## Search over biaxial strain in the (110) plane for a prescribed shear modulus of SiC (zinc blende)

Objective: find the biaxial strain in the (110) plane at which the shear modulus of SiC (zinc blende) reaches 182.20 GPa within 0.90 GPa. Each run is a PBEsol calculation in Quantum ESPRESSO. Runs are available only at the following settings: 0, +1.5, +3 and +4.5 %.

First run: setting 0 %, result 187.19 GPa. The first run used a setting at one end of the available range and gave a value above the target. Only settings on one side remain. The next run uses +3 % and gives 175.73 GPa. A straight line through the two most recent results crosses the target at approximately +1.3 %. Calculated at +1.5 %: 181.89 GPa. This meets the target within the tolerance, which concludes the search.